Here the task is to find the thickness of a film with (010) faces that brings the minimum direct gap of Ca2PbO4 (Pbam) to 1.676 eV, with a tolerance of 0.006 eV. The runs are done with PBE+D3 in SIESTA. Before these calculations, the structures had been relaxed with another method, namely PBE. I can only run the calculation at 5, 9.9, 14.9 and 19.8 Å, so I will restrict the search to these settings.

Starting at 9.9 Å, I find 1.720 eV.

That is too high, and a single run does not tell me which way to go, so I try 19.8 Å next. This gives 1.661 eV.

With the target somewhere between the results at 9.9 Å and 19.8 Å, I choose 14.9 Å next. There I get 1.679 eV.

The result lies within the tolerance of the target, so I am done after three runs.